For CoGe (P2_13), I searched for the pressure that sets its volume per atom to 11.507 Å³, within 0.020 Å³, using r2SCAN+rVV10 in VASP. The settings available to me were limited to 0, 2, 4, 6 and 8 GPa.

My first run, at 0 GPa, gives 11.975 Å³. So far the value was too high. It is well established that pressure lowers the volume per atom, so the next setting to try was 4 GPa, and it gave 11.727 Å³. Fitting a straight line to the last two runs points to about 7.5 GPa. The nearest setting, 8 GPa, gives 11.512 Å³. That is close enough to the target of 11.507 Å³, so the search ends after three runs.